At what biaxial strain in the (100) plane does the electronic permittivity of Si5GeN8 (I-4) reach 5.017, within 0.010? Calculations with PBEsol in the unnamed plane-wave code answer this. Only 0, +1.5, +3 and +4.5 % are open to calculation.

A first calculation at 0 % gives 4.901.

The value from the first run is too low. That run used an extreme setting, so every remaining setting lies on one side. We try +3 % next and get 5.021.

That is within the tolerance, so no further run is needed. Total: two runs.